Among 9 crystals of space group I4_1md, I searched for one with a shear modulus of 95.4 GPa, within 2.0 GPa. The calculations used SevenNet-l3i5 in SevenNet, one candidate per run. Here is the mean nearest-neighbour distance of each candidate, taken from earlier calculations.

```
candidate  mean nearest-neighbour distance (Å)
InIrO4                                    1.98
HfGeO4                                    1.93
TiVO4                                     1.93
GaIrO4                                    1.96
TaAs                                      2.63
LaIrGe                                    2.63
TiSiO4                                    1.80
HfVO4                                     1.96
AlIrO4                                    1.91
```

Among crystals of space group I4_1md, a larger mean nearest-neighbour distance mostly goes with a lower shear modulus. That is what earlier results show. It guided my choice here.

The first candidate is HfVO4. Its shear modulus comes out as 80.2 GPa. The result is below the target. I moved to a crystal with a smaller mean nearest-neighbour distance, TiSiO4 with 1.80 Å. It comes out at 120.3 GPa. The last two results, on a straight line, reach the target at a mean nearest-neighbour distance near 1.90 Å. Among the candidates left, AlIrO4 is nearest with 1.91 Å. It comes out at 105.0 GPa. The value is too high. Next came HfGeO4, with a larger mean nearest-neighbour distance of 1.93 Å. That gives 96.0 GPa. So this is the crystal that meets 95.4 GPa.